The search covers 12 zinc-doped crystals. The goal is a maximum gap near the Fermi level within 0.2 eV of 1.5 eV, computed with PBEsol in the unnamed code for one candidate after another. From earlier calculations, the candidates have the following distances to the site's neighbours:

```
candidate,crystal structure,defect,mean distance to neighbours (Å)
GaIn3AsP3,Cm,"Zn-doped, cell of 32 atoms",2.3854
CdTe,wurtzite,"Zn-doped, cell of 36 atoms",2.6553
GaIn5S6,–,"Zn-doped, sheet, cell of 36 atoms",2.3780
Al3Ga2InP6,Cm,"Zn-doped, cell of 36 atoms",2.3482
TlS,I4/mcm,"Zn-doped, cell of 32 atoms",3.1970
Ga4In2As3P3,P1,"Zn-doped, cell of 36 atoms",2.4077
Cd2TeSe,P3m1,"Zn-doped, cell of 32 atoms",2.5859
LiF,rock salt,"Zn-doped, cell of 54 atoms",2.2126
In5AgSe4S4,P-42m,"Zn-doped, cell of 28 atoms",2.4002
K2NaAlF6,Fm-3m,"Zn-doped, cell of 40 atoms",1.9283
GaAgSe2,I-42d,"Zn-doped, cell of 40 atoms",2.4301
AlGaInP3,P3m1,"Zn-doped, cell of 24 atoms",2.3630
```

In earlier results on zinc-doped crystals, the maximum gap near the Fermi level was mostly smaller for those with a larger distance to the site's neighbours. This trend guides the choice.

The first candidate is Zn-doped LiF, with a maximum gap near the Fermi level of 5.4 eV.

The last result is above the target, so Zn-doped CdTe follows, whose distance to the site's neighbours of 2.6553 Å is larger. It yields 0.7 eV.

A straight line through the two latest results reaches the target at a distance to the site's neighbours near 2.5799 Å. Zn-doped Cd2TeSe has the closest distance to the site's neighbours of the remaining crystals, 2.5859 Å, and yields 0.2 eV.

The rule of thumb fails for Zn-doped Cd2TeSe, whose result is further from the target. Since the distance to the site's neighbours does not tell the whole story, the search continues. To raise the value, the next choice has a smaller distance to the site's neighbours: Zn-doped In5AgSe4S4, with 2.4002 Å, giving 0.3 eV.

To raise the value, the next choice has a smaller distance to the site's neighbours: Zn-doped Al3Ga2InP6, with 2.3482 Å, giving 1.3 eV.

The result meets the target, so this crystal ends the search.